Our target is a mean nearest-neighbour distance of 1.9102 Å for MgCdSiGeO6 (R3), with a tolerance of 0.0010 Å. The setting we vary is the biaxial strain in the (0001) plane, and each run uses PBE in VASP 6.6.1. Calculations are available only at the following settings: 0, +0.75, +1.5 and +2.25 %.

At 0 %, the first calculation gives 1.8946 Å.

The current value is too low. Since stretching a crystal usually moves its atoms apart, the next setting has to lie on the side that corrects this, which is +0.75 %. It gives 1.9020 Å.

A straight line through the last two runs reaches the target at about +1.58 %. The nearest setting available is +1.5 %, which gives 1.9095 Å.

That is close enough to 1.9102 Å to fall within the tolerance, and the search stops after three runs.